Calculations with GFN1-xTB in tblite serve to find the strain along [1-100] under uniaxial stress at which the minimum direct gap of BN (P6_3/mmc) equals 3.32 eV within 0.01 eV. No settings other than 0, +1.2, +2.4 and +3.6 % were accessible to the calculations.

At 0 %, the first run yields 3.35 eV. The value from the first run, made at an extreme setting, exceeds the target. With the search thus confined to one side, +1.2 % follows and gives 3.31 eV. This lies within the tolerance, and the search ends after two runs.